At which pressure does the volume per atom of Al3Ga4As6P (R3m) reach 21.94 Å³, within 0.07 Å³? I answer this with SCAN calculations in VASP. Only the settings 0, 1.5, 3 and 6 GPa can be calculated here.

Starting at 0 GPa, I get 22.40 Å³. The value so far is too high. Since pressure lowers the volume per atom, I moved to 1.5 GPa, which gave 21.97 Å³. This falls within the tolerance, so I ended the search.